Reaching a target volume per atom in Ta5NbN3 (Cm) by adjusting the biaxial strain in the (001) plane

The question is at which biaxial strain in the (001) plane the volume per atom of Ta5NbN3 (Cm) reaches 13.50 Å³, within 0.02 Å³. Calculations with MACE-MPA-0 in MACE are used to answer it. No settings other than -1, 0, +1 and +2 % can be run.

Starting at 0 %, the calculation returns 13.61 Å³. So far the value is too high. The relevant fact is that stretching a crystal usually gives it more volume. Accordingly, −1 % is tried next. Its result is 13.49 Å³. This meets the target of 13.50 Å³ within the tolerance. Two runs were needed in total.